This section searches for the biaxial strain in the (001) plane at which ScGaIn4N6 (C2/m) has a minimum direct gap of 0.47 eV, within 0.01 eV. The runs use PBEsol in VASP. At present, the runs are limited to -2.4, -1.6, -0.8 and 0 %.

A first calculation at -1.6 % yields 0.65 eV.

Too high so far. A single point cannot tell which way the value moves, so another run is made at -0.8 %, giving 0.58 eV.

Drawing a straight line through the last two results puts the target near +0.46 %. The closest setting on offer, 0 %, gives 0.47 eV.

Since this lies within the tolerance of the target, no further runs are needed.